**Screening crystals that contain cadmium by band gap**

Question: which of 9 crystals that contain cadmium has a band gap of 2.7 eV, within 0.1 eV? The band gap is calculated with LDA (VWN) in FLEUR MaX-R8.1, one candidate at a time. Structures had been relaxed with PBEsol before these calculations. Already known for every candidate is its mean atomic mass:

| candidate | mean atomic mass (u) |
|---|---|
| Hf2ZnCdO6 (R3) | 63.1 |
| CsCdF3 (cubic perovskite) | 60.5 |
| CsCd4P3 (R-3m) | 84.4 |
| ZnCd5Se6 (R3) | 91.8 |
| CdAu (CsCl type) | 154.7 |
| K4CdAs2 (R-3m) | 59.8 |
| CdAl2O4 (spinel) | 32.9 |
| Mg3CdSe2S2 (Cmm2) | 50.9 |
| CdSnPbTe3 (Cm) | 136.9 |

Guide: among crystals that contain cadmium, earlier results link a higher mean atomic mass with a smaller band gap in most cases. K4CdAs2 is calculated first and gives 0.5 eV. The result is below the target. A lower mean atomic mass is needed, so CdAl2O4 (32.9 u) comes next and gives 2.7 eV. This is the crystal sought, and the search stops here after two runs.